**Finding the pressure at which ZrSnPb2O6 (I4/m) reaches a chosen density**

Suppose we need ZrSnPb2O6 (I4/m) with a density of 9.06 g/cm³, within 0.04 g/cm³. Which pressure achieves this? Calculations with PBEsol in VASP will tell. Calculations are available only at the following settings: 0, 4, 8 and 16 GPa.

A first calculation at 16 GPa returns 9.48 g/cm³. So far the result is too high. We know that pressure raises the density. Following that, the next run uses 4 GPa and yields 8.94 g/cm³. From a linear estimate based on the last two results, the target lies near 6.7 GPa. At 8 GPa, the closest setting, the result is 9.13 g/cm³. Since 4 GPa and 8 GPa are neighbours and their results straddle 9.06 g/cm³ without either falling within the tolerance, no available setting fits. The best we can do is 8 GPa, at 9.13 g/cm³. Drawing a straight line between the two results, the target is reached at about 6.5 GPa.